## Finding the strain along [001] under uniaxial stress for a target uniaxial stress in In4AsN3 (P-43m)

We look for the strain along [001] under uniaxial stress at which In4AsN3 (P-43m) has a uniaxial stress of -0.374 GPa. A deviation of up to 0.070 GPa is accepted. The calculations use GFN1-xTB in tblite. Calculations are available only at -1.5, -0.75, +0.75 and +1.5 %.

The first run is at -1.5 %. It gives -0.703 GPa. The last value was too low. It is known that more stretching needs more tensile stress. We therefore try +0.75 %. With this setting the result is 0.392 GPa. A straight line through the last two runs reaches the target at about -0.82 %. The nearest available setting is -0.75 %. It gives -0.347 GPa. This value is close enough to -0.374 GPa. The search ends after three runs.